Goal for In2SiGeO7 (Cm): find the biaxial strain in the (100) plane that gives a band gap of 2.240 eV, to within 0.009 eV. Runs are done in VASP 6.6.1 at the PBE level. Calculations are limited to -1.5, -0.75, 0, +0.75 and +1.5 %.

At −1.5 % the result is 2.301 eV. With the first run at the end of the range and the result too high, the search can only go one way. −0.75 % comes next and gives 2.286 eV. On a linear estimate the target lies at about +1.55 %. The closest setting that can be run is +1.5 %: 2.127 eV. A straight line through the last two runs reaches the target at about −0.10 %. The nearest available setting is 0 %, which gives 2.240 eV. Close enough to 2.240 eV. Stopped after four runs.